The question is which of 12 crystals of two elements has a longitudinal speed of sound of 8.684 km/s, within 0.100 km/s. The longitudinal speed of sound is calculated one candidate at a time with PBEsol in VASP 6.6.1.

The table below gives the mean nearest-neighbour distance of each candidate, taken from earlier calculations.

\begin{tabular}{lrr}
\hline
candidate & structure & mean nearest-neighbour distance (Å) \\
\hline
LiAl3 & Cu3Au type & 2.83 \\
CoAg & NiAs type & 2.67 \\
BeS & wurtzite & 2.09 \\
PdGe2 & fluorite & 2.59 \\
TaFe2 & cubic Laves & 2.51 \\
Li2Pt & P6/mmm & 2.48 \\
PtSn & NiAs type & 2.73 \\
Ta2C & CdI2 type & 2.18 \\
AlCo & P2\_13 & 2.36 \\
FeAs2 & Pnnm & 2.33 \\
W5Mo3 & R32 & 2.59 \\
EuB6 & Pm-3m & 1.85 \\
\hline
\end{tabular}

Within crystals of two elements, the mean nearest-neighbour distances and longitudinal speeds of sound from earlier results mostly move in opposite directions. A larger mean nearest-neighbour distance thus points to a lower longitudinal speed of sound. This guides which candidate is tried next.

Candidate one is CoAg. Its calculated longitudinal speed of sound is 4.796 km/s. The target is higher than this result. A candidate with a smaller mean nearest-neighbour distance is therefore chosen. BeS, at 2.09 Å, gives 8.735 km/s. This is the crystal that was looked for. No further candidates need to be checked.